Among 10 crystals of four elements, we seek one whose band gap is 4.18 eV, within 0.20 eV. Calculations with GLLB-SC in GPAW 26.7.0 check the candidates one at a time. The crystal structures were relaxed beforehand with a different method, PBEsol. For each candidate, the table shows its known mean atomic mass.

```
candidate           mean atomic mass (u)
Na2CdSnSe4 (C2/m)                  74.12
Al2InAsP2 (P3m1)                   50.94
SrZr2PbO6 (I-42m)                  57.33
AlGa2InAs4 (P-4m2)                 72.62
MgScSe2I (I-4m2)                   70.82
ScSnSbS4 (I-4m2)                   59.10
LiSiNO (Pca2_1)                    16.26
Cs4CuRhC4 (P-3m1)                  74.61
WMoPb2O8 (I-4)                     68.52
Pb4TeSe2S (C2/m)                  143.30
```

A rule of thumb guides the next pick. In earlier results for crystals of four elements, those with a higher mean atomic mass mostly have a smaller band gap. For LiSiNO, the first candidate, the band gap is 8.67 eV. That is too high. So the next crystal should have a higher mean atomic mass. We pick MgScSe2I, with 70.82 u. It gives 3.70 eV. A linear estimate puts the ideal mean atomic mass at about 65.55 u. Among those left, WMoPb2O8 is nearest with 68.52 u. It gives 4.09 eV. That is close enough to 4.18 eV. The search among the crystals ends here.